## Finding the biaxial strain in the (001) plane that gives NbC (rock salt) a chosen Fermi velocity

Calculations with PBEsol in VASP are used to find out at which biaxial strain in the (001) plane the Fermi velocity of NbC (rock salt) equals 8.384 ×10⁵ m/s, within 0.020 ×10⁵ m/s. Only the following settings are available for runs: -2.4, -1.6, -0.8 and 0 %.

The run at -0.8 % comes first and gives 8.279 ×10⁵ m/s.

This is too low, and one run cannot tell us which way to go. A second run at 0 % gives 8.204 ×10⁵ m/s.

A straight line through the last two runs reaches the target at about -1.92 %. The nearest available setting is -1.6 %, which gives 8.357 ×10⁵ m/s.

Still short of the target, we go on in the same direction to -2.4 %, which yields 8.432 ×10⁵ m/s.

No setting meets the target of 8.384 ×10⁵ m/s. Its value lies between the results for the neighbouring settings -2.4 % and -1.6 %, but both miss the tolerance. The nearer one is -1.6 %, which gives 8.357 ×10⁵ m/s. Interpolating linearly between them, the target would be reached at about -1.89 %.